At what pressure does the minimum direct gap of AlAs (zinc blende) reach 2.07 eV, to within 0.03 eV? In this example we answer that question with PBEsol calculations in Quantum ESPRESSO. Runs are possible at 0, 2, 4 and 6 GPa, and at no other settings in between or beyond these.

We begin at 0 GPa, which gives 1.87 eV. Because the first run was already at an extreme setting and came out too low, only settings in the other direction remain. We therefore move to 4 GPa, which gives 2.26 eV.

A straight line through the last two runs reaches the target at about 2.1 GPa. The nearest setting available is 2 GPa, which gives 2.07 eV. The result is close enough to the target value of 2.07 eV, so no further runs are needed.